## Exercise: screening films with (10-10) faces for a target surface energy

The task is to find, among 12 films with (10-10) faces, a crystal with a surface energy of 0.502 J/m², within 0.050 J/m². The surface energy is computed for one candidate after another, using PBEsol in VASP 6.6.1.

Earlier calculations provide one number per candidate, the mean nearest-neighbour distance. The table shows them.

```json
[
  {"candidate": "IrSn(10-10)", "crystal structure": "NiAs type", "film": "13.8 Å", "mean nearest-neighbour distance (Å)": 2.654},
  {"candidate": "NiAg(10-10)", "crystal structure": "R-3m", "film": "5.4 Å", "mean nearest-neighbour distance (Å)": 2.481},
  {"candidate": "MnPdGe(10-10)", "crystal structure": "P-62m", "film": "4.1 Å", "mean nearest-neighbour distance (Å)": 2.547},
  {"candidate": "CdTe(10-10)", "crystal structure": "wurtzite", "film": "15.9 Å", "mean nearest-neighbour distance (Å)": 2.779},
  {"candidate": "KMgSb(10-10)", "crystal structure": "P6_3mc", "film": "4.2 Å", "mean nearest-neighbour distance (Å)": 2.861},
  {"candidate": "CrSb(10-10)", "crystal structure": "NiAs type", "film": "3.4 Å", "mean nearest-neighbour distance (Å)": 2.639},
  {"candidate": "Pd6Si2Ge(10-10)", "crystal structure": "P-62m", "film": "22.7 Å", "mean nearest-neighbour distance (Å)": 2.435},
  {"candidate": "MgS(10-10)", "crystal structure": "wurtzite", "film": "13.9 Å", "mean nearest-neighbour distance (Å)": 2.401},
  {"candidate": "Ga5InN6(10-10)", "crystal structure": "P31m", "film": "4.9 Å", "mean nearest-neighbour distance (Å)": 1.887},
  {"candidate": "Mg6Te5Se(10-10)", "crystal structure": "P-3m1", "film": "7.1 Å", "mean nearest-neighbour distance (Å)": 2.660},
  {"candidate": "InNi(10-10)", "crystal structure": "P6/mmm", "film": "7.5 Å", "mean nearest-neighbour distance (Å)": 2.559},
  {"candidate": "PtTe(10-10)", "crystal structure": "NiAs type", "film": "14.6 Å", "mean nearest-neighbour distance (Å)": 2.766}
]
```

For films with (10-10) faces, earlier results link the mean nearest-neighbour distance to the surface energy. A larger mean nearest-neighbour distance mostly comes with a lower surface energy. The search follows this trend.

1. Step 1: calculate CdTe(10-10). The result is 0.237 J/m².
2. We are below the target. We therefore move to a smaller mean nearest-neighbour distance. The candidate Mg6Te5Se(10-10) has 2.660 Å and gives 0.670 J/m².
3. The result exceeds the target. The next candidate should have a larger mean nearest-neighbour distance. We take PtTe(10-10), whose mean nearest-neighbour distance is 2.766 Å, and obtain 0.524 J/m².

That is close enough to 0.502 J/m². This crystal is our answer.